### Finding the biaxial strain in the (100) plane that gives ZrHf3Se8 (C2/m) the wanted in-plane stress

We look for the biaxial strain in the (100) plane that gives ZrHf3Se8 (C2/m) an in-plane stress of 2.80 GPa, within 0.30 GPa, using r2SCAN+D3(BJ) calculations in VASP. Runs can only be set up at the following settings: -2, -1, +1 and +2 %.

Starting at −2 %, the result is −3.17 GPa. So far the result is too low, and it is known that more stretching needs more tensile stress. The search therefore continues with −1 % and obtains −1.53 GPa. The last two runs, joined by a straight line, point to about +1.6 %. At +2 %, the nearest setting available, the result is 2.71 GPa. That is close enough to 2.80 GPa to lie within the tolerance, so the search stops after three runs.